From a set of 14 elemental crystals, a crystal with a linear thermal expansion coefficient at 300 K of 14 ×10⁻⁶/K, within 1 ×10⁻⁶/K, is to be found. For this, PBEsol calculations in VASP are carried out on one candidate after another.

For each candidate, the bulk modulus has already been calculated. The values are as follows.

```
candidate  structure  bulk modulus (GPa)
Sr               hcp               12.02
Au               hcp              174.04
Ca          P6_3/mmc               17.98
Pt          P6_3/mmc              287.99
Ir               fcc              391.31
Ru               hcp              350.92
C           P6_3/mmc              451.30
Ge          P4_32_12               60.99
Tc               fcc              327.43
Ca               fcc               17.95
In              Cmce               38.73
Ti            P6/mmm              119.60
Hf               fcc              108.68
As              R-3m               56.54
```

In earlier results for elemental crystals, the bulk moduli and linear thermal expansion coefficients at 300 K mostly move in opposite directions: a higher bulk modulus goes with a smaller linear thermal expansion coefficient at 300 K. The search draws on this. Beginning with Sr, the calculation yields a linear thermal expansion coefficient at 300 K of 22 ×10⁻⁶/K. The result lies above the target. Moving to a higher bulk modulus, the next candidate is Au (174.04 GPa), which gives 15 ×10⁻⁶/K. With this result inside the tolerance, the search identifies this crystal as the one sought.